Let us find the strain along [001] under uniaxial stress at which ZrTiCu2 (Cm) reaches a density of states near the Fermi level of 1.014 states/eV per atom, to within 0.003 states/eV per atom. We try settings one at a time, calculating each with Quantum ESPRESSO at the PBEsol level. For this exercise, a calculation can be done at -0.5, 0, +0.5 and +1 %, but not in between or beyond these values.

The first run, at -0.5 %, gives 1.093 states/eV per atom.

We began at one end of the range and got a value above the target. The search can only continue in one direction now. Trying 0 % gives 1.091 states/eV per atom.

The direction was right, so we continue further, to +1 %. The result is 1.008 states/eV per atom.

Since the target falls between the runs at 0 % and +1 %, the next setting is +0.5 %, in between. The result is 1.016 states/eV per atom.

We are within the tolerance now, and the search stops.